The task is to find, among 15 crystals of space group P-4m2, one whose maximum zone-centre phonon frequency without LO shift is 222.88 cm⁻¹ to within 20.00 cm⁻¹. Each candidate is calculated in turn with PET-OMat-S in UPET.

Earlier calculations give the mean nearest-neighbour distance of each candidate, listed in the table below.

| candidate | mean nearest-neighbour distance (Å) |
|---|---|
| LiNd2AgBi4 | 3.12 |
| Zn3CdO4 | 2.03 |
| ZrHf4TiSi2O16 | 1.82 |
| GaInN2 | 2.04 |
| Li12MoTeN8 | 2.00 |
| Ga2SbAs | 2.57 |
| Ti3VO8 | 1.95 |
| TiNbAl2Co4 | 2.52 |
| MnCo2Ni4Ru | 2.52 |
| ZrV3O8 | 1.96 |
| MgZn2HgTe4 | 2.73 |
| La2CoCuSb4 | 2.92 |
| KNbCuN2 | 2.25 |
| Co4Ni3Cu | 2.46 |
| GePb2C | 2.49 |

Earlier calculations on crystals of space group P-4m2 show that the maximum zone-centre phonon frequency without LO shift mostly decreases as the mean nearest-neighbour distance increases. This rule, which we apply only to crystals of space group P-4m2, guides the choice.

A calculation for Ti3VO8 comes first and yields 613.03 cm⁻¹. We are above the target, so we move to Ga2SbAs, with a larger mean nearest-neighbour distance of 2.57 Å. Its result is 230.70 cm⁻¹. The result fits the target of 222.88 cm⁻¹, so this is the crystal we wanted. In all, the search took two runs.